Matching a desired density across crystals of space group P3m1

Calculations with MACE 0.3.16 at the MACE-MPA-0+D3(BJ) level are applied to 14 crystals of space group P3m1, one at a time, to find a crystal whose density is 4.738 g/cm³ within 0.100 g/cm³.

The mean atomic mass of every candidate is already known and is listed in the following table.

<table>
<tr><th>candidate</th><th>mean atomic mass (u)</th></tr>
<tr><td>LaInTe3</td><td>127</td></tr>
<tr><td>W4Se3S5</td><td>94</td></tr>
<tr><td>Mg3ZnSe4</td><td>57</td></tr>
<tr><td>Ge2SeS3</td><td>53</td></tr>
<tr><td>ZnSiN2</td><td>30</td></tr>
<tr><td>Al2InP3</td><td>44</td></tr>
<tr><td>HfTiSn3Se5S5</td><td>76</td></tr>
<tr><td>Cd3HgS4</td><td>83</td></tr>
<tr><td>GaIn3N4</td><td>59</td></tr>
<tr><td>Hf2TiSe3S3</td><td>82</td></tr>
<tr><td>In2Se2S</td><td>84</td></tr>
<tr><td>Zn2CdSe3</td><td>80</td></tr>
<tr><td>K3BrCl2</td><td>45</td></tr>
<tr><td>MgZnCdSe3</td><td>73</td></tr>
</table>

The choice of candidates was guided by earlier results for crystals of space group P3m1, in which a higher mean atomic mass is mostly accompanied by a higher density. The first candidate is Cd3HgS4, whose density comes out as 5.417 g/cm³. As the result exceeds the target, the search turns to a crystal with a lower mean atomic mass, namely MgZnCdSe3 (73 u), and obtains 4.698 g/cm³. As this result meets the target within the tolerance, this crystal is the one being looked for, and the search was complete after two runs.